Which of the crystals of space group P4mm has the wanted volume per atom?

Here it is shown how one of 13 crystals of space group P4mm can be found with a volume per atom within 0.200 Å³ of 14.228 Å³. Each calculation is made with WC in GPAW 26.7.0 and covers a single candidate. For all candidates, the mean atomic mass is known in advance. It is given in the table below.

\begin{tabular}{lr}
\hline
candidate & mean atomic mass (u) \\
\hline
BaSrTi2O6 & 41.7 \\
HfPbO3 & 86.7 \\
CsNbO3 & 54.8 \\
CaTaNO2 & 53.4 \\
Cu2Ag2TeSe & 91.6 \\
TiAlPt2 & 116.3 \\
TiAlCu2 & 50.5 \\
TiAlCoAg & 60.4 \\
TiAlAg2 & 72.6 \\
SrTaNO2 & 62.9 \\
Ti2SnPbO6 & 51.8 \\
NaNbO3 & 32.8 \\
BaTiO3 & 46.6 \\
\hline
\end{tabular}

Among crystals of space group P4mm, a higher mean atomic mass has mostly been found together with a larger volume per atom in earlier results. The search is guided by this rule. To begin with, the volume per atom of TiAlCu2 is calculated. It is 13.518 Å³. The value is too low. The next candidate is therefore TiAlCoAg, whose mean atomic mass of 60.4 u is higher, and 14.111 Å³ is found for it. With this crystal the target is reached, so no further candidates need to be calculated.